The shear modulus of crystals of space group R3m and a search for a target value

Using UPET with PET-OMAD-S, the shear modulus is calculated for one candidate at a time, to find which of 14 crystals of space group R3m has a value of 35.4 GPa, within 3.0 GPa.

From previous calculations, the volume per atom is known for all of the candidates. These values are collected in the table.

```
candidate,volume per atom (Å³)
CdHg4S5,25.2
Nb2Ge3C5,12.8
Si3Ge11,22.1
Ga4In3As5N2,21.3
TiTaVC2,11.4
Mg5Te3Se2,30.3
Al2In3P4N,21.2
TaZnSb2,28.8
BeHg4Te4Se,30.9
CdSnSe2,28.4
Nb2Cd3SbP3,22.8
InBAsN,14.8
GeSnTeSe,26.3
Mg3CdSeS3,23.9
```

Among crystals of space group R3m, the shear modulus has mostly been found to decrease as the volume per atom becomes larger in earlier results, so this helped decide which candidate to try next.

Starting with TiTaVC2, the shear modulus comes out as 116.6 GPa. Since the result is above the target, a crystal with a larger volume per atom is chosen next. This is GeSnTeSe, whose volume per atom is 26.3 Å³, and it gives 24.1 GPa. A linear estimate points to a volume per atom of about 24.5 Å³. Among the remaining crystals, Mg3CdSeS3 is closest (23.9 Å³). For it, 15.4 GPa is found. Here the rule of thumb fails, because the result for Mg3CdSeS3 moved away from the target. The volume per atom alone does not decide the outcome, so the search continues. Since the result is below the target, a crystal with a smaller volume per atom is chosen next. This is Al2In3P4N, whose volume per atom is 21.2 Å³, and it gives 35.2 GPa. Since this lies within the tolerance, this crystal is the one being searched for.